The question is which of 14 crystals of space group P6_3mc has a maximum zone-centre phonon frequency without LO shift of 396 cm⁻¹ within 20 cm⁻¹. To answer it, we calculate the maximum zone-centre phonon frequency without LO shift with PBEsol in GPAW 26.7.0, taking the candidates one by one.

Before starting, we list the mean nearest-neighbour distance of each candidate, which is known from earlier calculations.

```json
[
  {"candidate": "CaAlAsO", "mean nearest-neighbour distance (Å)": 2.083},
  {"candidate": "ZnBeS2", "mean nearest-neighbour distance (Å)": 2.160},
  {"candidate": "CaAlPO", "mean nearest-neighbour distance (Å)": 2.056},
  {"candidate": "TaGaC2", "mean nearest-neighbour distance (Å)": 2.019},
  {"candidate": "HfC", "mean nearest-neighbour distance (Å)": 2.185},
  {"candidate": "CaAlSbO", "mean nearest-neighbour distance (Å)": 2.147},
  {"candidate": "ZnPbS2", "mean nearest-neighbour distance (Å)": 2.443},
  {"candidate": "VBC2", "mean nearest-neighbour distance (Å)": 1.728},
  {"candidate": "GeSiC2", "mean nearest-neighbour distance (Å)": 1.908},
  {"candidate": "GeC", "mean nearest-neighbour distance (Å)": 1.981},
  {"candidate": "KHgSb", "mean nearest-neighbour distance (Å)": 3.016},
  {"candidate": "SiGe3", "mean nearest-neighbour distance (Å)": 2.414},
  {"candidate": "Ge3C", "mean nearest-neighbour distance (Å)": 2.130},
  {"candidate": "CaAlBiO", "mean nearest-neighbour distance (Å)": 2.172}
]
```

Within crystals of space group P6_3mc, earlier results show that a lower maximum zone-centre phonon frequency without LO shift is mostly found together with a larger mean nearest-neighbour distance, and we let this guide the choice.

1. We start with GeC, whose maximum zone-centre phonon frequency without LO shift comes out as 780 cm⁻¹.
2. Since the result is too high, ZnPbS2 comes next. Its mean nearest-neighbour distance of 2.443 Å is larger. The calculation gives 314 cm⁻¹.
3. If we draw a straight line through the last two results, the target falls at a mean nearest-neighbour distance of roughly 2.362 Å. The closest remaining candidate is SiGe3, at 2.414 Å, which yields 398 cm⁻¹.

The result lies close enough to the target of 396 cm⁻¹, and this crystal is therefore the one sought.